On the biaxial strain in the (0001) plane required for a target Fermi velocity in NiTe2 (CdI2 type)

For NiTe2 (CdI2 type), the biaxial strain in the (0001) plane is sought at which the Fermi velocity comes to 6.44 ×10⁵ m/s, with a tolerance of 0.02 ×10⁵ m/s. Each run uses LDA as implemented in GPAW. The calculations used structures previously relaxed with PBE+D3(BJ). The available runs are restricted to the settings -2, -1, 0, +1 and +2 %.

Starting at 0 %, the calculation returns 6.30 ×10⁵ m/s.

This is below the target, and a single run does not show in which direction to move. A second run is therefore made at −2 %. It gives 6.48 ×10⁵ m/s.

Because the target falls between the results for −2 % and 0 %, the calculation is repeated at −1 %, between them, giving 6.43 ×10⁵ m/s.

The result agrees with the target of 6.44 ×10⁵ m/s within the tolerance, so no further run is needed.